At which biaxial strain in the (0001) plane does LaNdBi2 (R-3m) reach a density of 8.234 g/cm³, within 0.020 g/cm³? I worked this out with PET-OMat-S calculations in UPET 0.3.1. The setup allows runs at -3, -1.5, 0, +1.5 and +3 %, but not at any other setting.

The run at 0 % came first, with 8.136 g/cm³. With the current value too low, and given that stretching a crystal usually lowers its density, the sensible next step was −3 %. It produced 8.355 g/cm³. Drawing a straight line through the last two results puts the target near −1.3 %, so I went to the closest setting, −1.5 %, and got 8.239 g/cm³. Since that falls inside the tolerance, no further runs were needed. In total it took three runs.

All of the runs above are collected here in the order I ran them.

<table>
<tr><th>strain (%)</th><th>density (g/cm³)</th></tr>
<tr><td>0</td><td>8.136</td></tr>
<tr><td>−3</td><td>8.355</td></tr>
<tr><td>−1.5</td><td>8.239</td></tr>
</table>